# Looking through crystals of space group P3m1 for a given transverse speed of sound

We want a crystal with a transverse speed of sound of 2.6 km/s, give or take 0.1 km/s, from a set of 13 crystals of space group P3m1. Each candidate gets its own PET-MAD-S 1.6 calculation in UPET.

For guidance, here is the known mean atomic mass of each candidate.

```
candidate	mean atomic mass (u)
TiAl2Pt	74
Pb3TeSeS	143
MgBeHg2Te4	118
MgZnHgTe3	112
CsTiTlCl6	66
CuAgRhIr	117
ScIn5N6	59
SiSn	73
Si3Ge	39
GaAlP2	40
Zr2VCN2	46
BaCd2TeC	100
Ga4SbAs2P	73
```

Among crystals of space group P3m1, a higher mean atomic mass has mostly gone with a lower transverse speed of sound in earlier results. That guides the choice here.

1. The first candidate is MgBeHg2Te4. Its transverse speed of sound comes out at 1.5 km/s.
2. The value falls short, so we pick TiAl2Pt, with a lower mean atomic mass of 74 u. Its result is 2.6 km/s.

This is the crystal we were looking for, so the search stops here.